The aim is to find the share of Ge replaced by Zr at which the lattice parameter a of SiGe3O8 (P2/m) reaches 4.3868 Å, within 0.0100 Å. Calculations with rigid-ion Morse in LAMMPS are used to answer this. The choice is limited to 0, 33.3, 66.7 and 100 %, because runs were possible only at these settings.

We start at 33.3 %, which gives 4.4660 Å. Too high so far, and with only one run the direction is not known. A second run at 66.7 % gives 4.5817 Å.

A straight line through the last two runs reaches the target at about 10 %. The nearest available setting is 0 %, which gives 4.3805 Å. The result lies close enough to 4.3868 Å to count as a match, and the search stopped here.